Goal: find which of 13 crystals of three elements has an elastic constant C11 of 262.47 GPa, within 10.00 GPa. We calculate the elastic constant C11 one candidate at a time with PET-OMat-S in UPET. Earlier calculations supply the mean nearest-neighbour distance of the candidates. They appear in the following table.

```
candidate	structure	mean nearest-neighbour distance (Å)
VRu4Ge	P-6	2.448
AlCo2Ir	P4/mmm	2.507
Hf2W2C3	R-3m	2.204
Mg2ZnAs2	P-4m2	2.612
TiCu2Au	P4/mmm	2.662
Fe3NiP	Pm-3m	2.236
Ag2PdSn	P3m1	2.803
ScHfMn4	F-43m	2.597
TaNb4N5	R-3m	2.210
GePb4C3	P-4m2	2.401
Ti2Al3Co3	R3m	2.603
NiRuSi3	I4mm	2.386
MnFeCo2	I-4m2	2.475
```

Within crystals of three elements, earlier results show that a larger mean nearest-neighbour distance mostly means a lower elastic constant C11. The search relies on this rule for these crystals only.

First candidate: Hf2W2C3. Its elastic constant C11 comes out at 402.95 GPa.

Since the value is too high, we try VRu4Ge, which has a larger mean nearest-neighbour distance (2.448 Å). Result: 257.87 GPa.

The result meets the target of 262.47 GPa, so this crystal is the answer.